Search for a chosen maximum atomic spin moment among crystals that contain nickel

Calculations with PBE in VASP 6.6.1 search 12 crystals that contain nickel for a maximum atomic spin moment of 1.18 μB, within 0.07 μB. One candidate is calculated at a time.

The following table shows the volume per atom for each candidate, taken from earlier calculations.

| candidate | structure | volume per atom (Å³) |
|---|---|---|
| FeNiW4P6 | C2/m | 14.06 |
| K2Ni5Sn3 | I4/mmm | 21.06 |
| SrGa9Ni2 | P6/mmm | 18.30 |
| Co4NiCu5Pt2 | Pmm2 | 12.31 |
| ZrCrNi2B2 | P-62m | 10.82 |
| Ti5Ni15B | P4/mmm | 11.63 |
| FeNiGe2 | Pmc2_1 | 13.61 |
| KGa2Ni4 | I4/mcm | 15.39 |
| Co4Ni3Cu5 | Pmm2 | 11.34 |
| Fe3Ni2 | R-3m | 11.54 |
| NiRh | P4/nmm | 12.57 |
| NiMo | P4/mmm | 13.21 |

Earlier results for crystals that contain nickel suggest a rule. A larger volume per atom mostly comes with a smaller maximum atomic spin moment. Candidates were chosen with this in mind.

The search starts with Ti5Ni15B. The result is 0.09 μB. This falls short of the target. ZrCrNi2B2 is chosen next, since its volume per atom of 10.82 Å³ is smaller. The result is 1.21 μB. The crystal meets the condition. The search took two runs.